We now ask which of 12 crystals of space group R3m has a volume per atom of 18.9 Å³, within 0.7 Å³. The volume per atom is calculated with MACE-MPA-0 in MACE, one candidate at a time.

Below, the candidates are listed with their mean atomic mass, which we know beforehand.

```
candidate    mean atomic mass (u)
Si7GeSnC7                    29.5
In4SbAsP2                    89.7
Hf2Ti3CN4                    56.9
ZnAlInO4                     38.7
FeAuSe2                     102.7
Co3Ag3Sn2                    92.2
GaBAs2                       57.6
Cd7Se5S2                     89.0
Al3CoCu3                     47.2
Al3GaIn3Sb7                  96.2
GaIn3Au3Sb                  140.9
Cu2BiCl                      92.9
```

In earlier results for crystals of space group R3m, crystals whose mean atomic mass is higher mostly have a volume per atom that is larger. This gives us a reasonable order in which to try the candidates.

We begin with Cd7Se5S2, which gives 29.1 Å³. This is too high, so we turn to a crystal with a lower mean atomic mass: Al3CoCu3, whose mean atomic mass is 47.2 u. It gives 12.9 Å³. From a linear estimate based on the last two runs, the target should lie at a mean atomic mass near 62.7 u. The closest candidate left is GaBAs2, with 57.6 u. Its result is 18.8 Å³. With this, the target of 18.9 Å³ is met, and the search among the crystals ends.